## Screening crystals that contain barium for a wanted band gap

Goal: find, among 10 crystals that contain barium, a crystal whose band gap is 4.11 eV give or take 0.10 eV. Method: HSE06@PBE, code: GPAW, one crystal per run. Before these calculations, all structures had been relaxed with PBEsol. For every candidate we already know the mean atomic mass. It is listed below.

| candidate | structure | mean atomic mass (u) |
|---|---|---|
| BaNa4S2Br2 | P4/mmm | 50.4 |
| BaCaSb4O12 | P-31m | 47.6 |
| BaZnF4 | R-3m | 46.5 |
| Ba3Ta2SnO9 | P-3m1 | 69.1 |
| BaCdCl2F2 | R-3m | 59.8 |
| Ba3HfSn2O9 | P4/mmm | 64.8 |
| Ba2LaAg5O6 | C2/m | 74.9 |
| Ba2SeO | P4/mmm | 92.4 |
| Ba2GeTe3 | P-3m1 | 121.7 |
| BaSrSi2N4 | Cmc2_1 | 42.1 |

Earlier results tell us that for crystals that contain barium, the band gap is mostly smaller when the mean atomic mass is higher. That guides the choice here.

We start with BaNa4S2Br2, which gives 3.15 eV. Below target, so we go to BaSrSi2N4, whose mean atomic mass is lower at 42.1 u. Result: 4.11 eV. That meets the target of 4.11 eV within the tolerance, and the search stops here.